Which of 12 crystals that contain sodium has a formation energy of −2.7330 eV/atom, within 0.0600 eV/atom? We calculate the formation energy for one candidate at a time with PBEsol in VASP. The table below lists the volume per atom of each candidate from earlier calculations.

| candidate | structure | volume per atom (Å³) |
|---|---|---|
| KNaBi8I2O12 | Immm | 25.04 |
| Na2GeTeO6 | R3 | 12.18 |
| NaMgHBr2 | P2/m | 20.78 |
| Na2Sb2Te3Se | Pm | 29.43 |
| Na2InSn | F-43m | 25.67 |
| NaMoSO | R3m | 13.39 |
| Na2Li2Ta3NbO12 | R3 | 11.32 |
| Na2HgS2 | I4/mmm | 25.64 |
| Cs2NaI3 | P-3m1 | 47.13 |
| KNaSeO4 | P-3m1 | 15.26 |
| BaNa2BrN | P4/mmm | 24.67 |
| NaGa2 | I4/mmm | 19.52 |

Within crystals that contain sodium, earlier results show that the formation energy is mostly higher when the volume per atom is larger. Candidates are chosen with this in mind.

For Na2GeTeO6, the first candidate, the calculation gives −1.6412 eV/atom. The value is too high. Na2Li2Ta3NbO12, with a smaller volume per atom of 11.32 Å³, comes next and gives −2.7107 eV/atom. The search ends with this crystal, which meets the target after two runs.